At which biaxial strain in the (0001) plane does the in-plane stress of GaN (wurtzite) come to -9.2 GPa, within 0.9 GPa? Calculations with PBEsol in the unnamed code answer this. Calculations can be run only at the following settings: -2, -1, +1 and +2 %.

At +1 %, the first calculation gives 4.1 GPa.

With the result too high, the choice of the next setting follows from the fact that more stretching needs more tensile stress. Running -2 % gives -9.2 GPa. This meets the tolerance, and no further runs are needed.